In this example, the question is at which biaxial strain in the (100) plane the density of In3SbAsP (Cm) reaches 5.47 g/cm³, within 0.01 g/cm³. To answer it, we run calculations with PBEsol in GPAW 26.7.0. For this question, the allowed settings are -1.2, 0, +1.2 and +2.4 %. A run at any other setting is not possible.

To begin, a run at -1.2 % yields 5.55 g/cm³. So far the value is too high. Since stretching a crystal usually lowers its density, the next setting should lie on the side this points to, so we try +1.2 %. It gives 5.38 g/cm³. A straight line through the last two runs reaches the target at about -0.1 %. The nearest available setting is 0 %, which gives 5.46 g/cm³. That is within the tolerance of the target, so the search is finished.